**A search of crystals that contain tellurium for a given band gap**

Goal: a band gap of 0.200 eV, within 0.050 eV, among 12 crystals that contain tellurium. Candidates are run singly with r2SCAN in GPAW 26.7.0. The formation energy of each candidate is known from earlier calculations and is listed below.

| candidate | formation energy (eV/atom) |
|---|---|
| PbTe (NiAs type) | -0.460 |
| NbCu3Te2S2 (Cmm2) | -0.560 |
| Zn3CdTe2Se2 (Cmm2) | -0.666 |
| Tl2HgTe4 (I-4) | -0.182 |
| Ge6Te3Se2S (C2/m) | -0.058 |
| Zn5Te4Se (Cm) | -0.619 |
| MgCu2GeTe4 (I-4) | -0.336 |
| CdPbTeS (R3m) | -0.531 |
| Sn2PbTe2Se (P3m1) | -0.383 |
| TlMo6Te8 (R-3) | -0.313 |
| CuAgHgSnTe4 (I-4) | -0.199 |
| ZnCd3TeSe2S (Amm2) | -0.671 |

Among crystals that contain tellurium, a higher formation energy has mostly gone with a smaller band gap in earlier results. The search uses this to choose candidates.

Starting with PbTe, the calculated band gap is 0.348 eV. Sn2PbTe2Se follows, chosen for its higher formation energy of -0.383 eV/atom. Result: 0.400 eV. The rule of thumb fails for Sn2PbTe2Se: its result is further from the target. Factors besides formation energy play a part. To bring the value down, TlMo6Te8 (formation energy -0.313 eV/atom, so higher) is tried: 0.000 eV. Estimating linearly, the target corresponds to a formation energy of about -0.348 eV/atom. MgCu2GeTe4, at -0.336 eV/atom, is run next and gives 0.179 eV. That meets the target within the tolerance. This crystal is the one sought, and the search ends here.